Finding the strain along [1-100] under uniaxial stress that gives In2SbP (R3m) a chosen density

At which strain along [1-100] under uniaxial stress does the density of In2SbP (R3m) come to 5.057 g/cm³, within 0.005 g/cm³? This is answered with calculations using SevenNet-l3i5 in SevenNet 0.13.0. The choice is limited to -2.4, -1.2, 0, +1.2 and +2.4 %, because runs were possible only at these settings.

A first run at 0 % results in 5.023 g/cm³. Up to this point the value was too low. It is known that stretching a crystal usually lowers its density, so the search moved to -1.2 % and obtained 5.048 g/cm³.

The last step went the right way but not far enough, so the next run is at -2.4 %, further on. It gives 5.074 g/cm³. The target of 5.057 g/cm³ lies between the results for -2.4 % and -1.2 %, which are neighbours among the available settings. Neither result is within the tolerance, so the search found no matching setting. The nearest is -1.2 % at 5.048 g/cm³, and linear interpolation puts the target at about -1.6 %.